Calculations with r2SCAN, run in the unnamed code, are used to find the pressure that brings the volume per atom of KTaO3 (cubic perovskite) to 10.95 Å³, allowing 0.10 Å³ either way. Any answer has to come from a short list, since runs are available at -2, -1, 0, 1.8, 4.2, 9, 18, 30 and 45 GPa and nowhere in between.

At 0 GPa, the starting point, the result is 12.70 Å³. At this point the value is too high. It is well established that pressure lowers the volume per atom, so 9 GPa is the sensible next step. It gives 12.21 Å³. If the last two results are joined by a straight line, the target lies at about 32.1 GPa. The nearest setting available, 30 GPa, gives 11.36 Å³. The linear estimate from the two latest runs is about 40.1 GPa. Running at 45 GPa, the nearest possible setting, gives 10.89 Å³. This falls within the tolerance of the target, and the search ends after four runs.

The full sequence of calculations, as described above, is set out in the table below.

| pressure (GPa) | volume per atom (Å³) |
|---|---|
| 0 | 12.70 |
| 9 | 12.21 |
| 30 | 11.36 |
| 45 | 10.89 |